We search for the strain along [010] under uniaxial stress that sets the minimum direct gap of Ga7InSe4S4 (Cm) to 1.93 eV within 0.02 eV. Each run uses HSE06@PBE in GPAW 26.7.0. Before computing these properties, we relaxed each structure with PBE+D3(BJ). Calculations are available only at -2, -1, 0, +1 and +2 %.

The first run, at 0 %, gives 1.84 eV.

This value is too low. One run does not show the direction, so we try -2 %. It gives 2.02 eV.

A linear estimate places the target near -1.0 %. The closest available setting is -1 %. The run gives 1.93 eV.

With this result inside the tolerance, the search stops.